**Searching crystals that contain selenium for a target minimum direct gap**

I ask which of 9 crystals that contain selenium has a minimum direct gap of 2.93 eV, within 0.08 eV, and calculate the minimum direct gap one candidate at a time with PBEsol+U in Quantum ESPRESSO 7.5. The geometries come from an earlier relaxation with r2SCAN, not from the method used for the properties.

Below, the candidates are listed with their mean atomic mass, which is already known.

```json
[
  {"candidate": "Mg5SeS4", "structure": "I-4m2", "mean atomic mass (u)": 33},
  {"candidate": "BaCu2Se2", "structure": "I4/mmm", "mean atomic mass (u)": 84},
  {"candidate": "LiGaSiSe4", "structure": "I-4", "mean atomic mass (u)": 60},
  {"candidate": "GaCuSiSe4", "structure": "I-4", "mean atomic mass (u)": 68},
  {"candidate": "MgZnSe2", "structure": "R-3m", "mean atomic mass (u)": 62},
  {"candidate": "GaAuSiSe4", "structure": "I-4", "mean atomic mass (u)": 87},
  {"candidate": "GaAgSiSe4", "structure": "I-4", "mean atomic mass (u)": 75},
  {"candidate": "Zn5SeS4", "structure": "I-4m2", "mean atomic mass (u)": 53},
  {"candidate": "Zn5Se2S3", "structure": "R3m", "mean atomic mass (u)": 58}
]
```

I guide the selection by a trend seen in earlier results for crystals that contain selenium: a higher mean atomic mass mostly comes with a smaller minimum direct gap. A first calculation for Zn5SeS4 yields 1.92 eV. With the result below the target, I move to Mg5SeS4, whose mean atomic mass of 33 u is lower. The calculation gives 2.93 eV. I therefore take this crystal as the one I was looking for, since its result meets the target within the tolerance. In total I made two runs.